The biaxial strain in the (010) plane is sought at which WMoAs2P2 (Cm) has a density of 8.59 g/cm³ (tolerance 0.01 g/cm³). Runs are done with PBEsol in VASP. The available settings are limited to 0, +0.75, +1.5 and +2.25 %, and no runs are possible in between.

At +2.25 %, the first calculation yields 8.50 g/cm³.
The result so far is too low, and stretching a crystal usually lowers its density. On that basis the search continues with +0.75 %, which returns 8.68 g/cm³.
Fitting a straight line to the last two results puts the target near +1.50 %. A run at +1.5 %, the nearest available setting, yields 8.59 g/cm³.
The search ends here, since the result is close enough to the target. Total: three runs.